**Which of the crystals of space group P3m1 reaches a chosen mean nearest-neighbour distance**

Using PBEsol in the unnamed code, we calculate the mean nearest-neighbour distance of 11 crystals of space group P3m1 one after the other until one reaches 2.622 Å within 0.020 Å. The table below gives the known mean atomic mass of each candidate.

```
candidate     mean atomic mass (u)
SiGe2C                          46
HfWC                           125
Hg4Se3S                        134
Ga3InSb4                       101
Zr3HfMn8                        74
TiTaNb2C4                       58
Zn4Hg2Te3Se3                   107
AlIn3C2O2                       53
Al3Sb2N                         56
HfTiTa2Nb2C6                    71
SiGe11                          69
```

The choice of candidates draws on earlier results for crystals of space group P3m1: within this group, a larger mean nearest-neighbour distance mostly accompanies a higher mean atomic mass.

The search starts with SiGe2C. Its mean nearest-neighbour distance is 2.106 Å.

Too low a value calls for a higher mean atomic mass. With 125 u, HfWC fits, and its calculation yields 2.171 Å.

We are below the target and move to Hg4Se3S, whose mean atomic mass of 134 u is higher. This gives 2.613 Å.

After three runs, Hg4Se3S yields 2.613 Å and so meets the target.